### Matching a target density of states near the Fermi level within films that contain tantalum

Which of these 11 films that contain tantalum has a density of states near the Fermi level of 0.766 states/eV per atom, within 0.030 states/eV per atom? I calculate the density of states near the Fermi level one candidate at a time, with r2SCAN in the unnamed plane-wave code. I start from the mean nearest-neighbour distances calculated earlier for each candidate.

```
candidate,crystal structure,film,mean nearest-neighbour distance (Å)
Ta6Al7(10-11),R-3m,8.7 Å,2.646
TaPd8(100),I4/mmm,8.2 Å,2.686
Ta9Nb2(111),–,"10 Å, Nb at the surface",2.729
Ta2VC3(010),Immm,6.5 Å,2.106
TaGe2(0001),P6_222,4.5 Å,2.631
TaW2Mo4(001),–,"10 Å, Ta at the surface",2.649
Zr2Ta3C5(110),–,"8 Å, Zr at the surface",2.060
TaC(110),zinc blende,3.4 Å,2.005
TiTaNbC3(11-20),P3m1,7.7 Å,2.117
TaSi2(11-20),P6_222,4.0 Å,2.518
TiTaSi3Ge(110),–,"8 Å, Ge at the surface",2.507
```

For films that contain tantalum, I know from earlier results that the density of states near the Fermi level is mostly higher when the mean nearest-neighbour distance is larger. I pick candidates accordingly.

I start with TaGe2(0001). Its density of states near the Fermi level comes out at 0.577 states/eV per atom. Too low a result was obtained, and the next candidate, Ta9Nb2(111), was picked for its larger mean nearest-neighbour distance of 2.729 Å. Its result is 1.099 states/eV per atom. A straight line through the last two results puts the target at a mean nearest-neighbour distance of about 2.666 Å. Of those left, TaW2Mo4(001) comes nearest, at 2.649 Å. It gives 0.770 states/eV per atom. This is the crystal I was looking for.